This memo sets out a search for the biaxial strain in the (0001) plane giving Al6Ni (R-3m) a mean nearest-neighbour distance of 2.6559 Å within 0.0030 Å, using EAM calculations in LAMMPS. Calculations can only be run at the following settings: -3.6, -2.4, -1.2 and 0 %.

At 0 % the result is 2.6743 Å.
With the current result too high, the search moves to -1.2 %, because stretching a crystal usually moves its atoms apart. The new value is 2.6547 Å.
This meets the target of 2.6559 Å within tolerance. The search is complete after two runs.
By interpolation between the runs, the value would be exactly 2.6559 Å at roughly -1.13 %.